The question is which biaxial strain in the (0001) plane gives Ti5Al2C3 (R-3m) a volume per atom of 13.35 Å³, within 0.03 Å³. It was answered by calculations with MACE-MPA-0 in MACE 0.3.16. Calculations are available only at the following settings: 0, +1, +2 and +3 %.

The search begins at +2 %, which gives 13.54 Å³.

The value so far is too high. Since stretching a crystal usually gives it more volume, the next setting to try is +1 %, which gives 13.35 Å³. This is within the tolerance of the target, so the search stops here after two runs.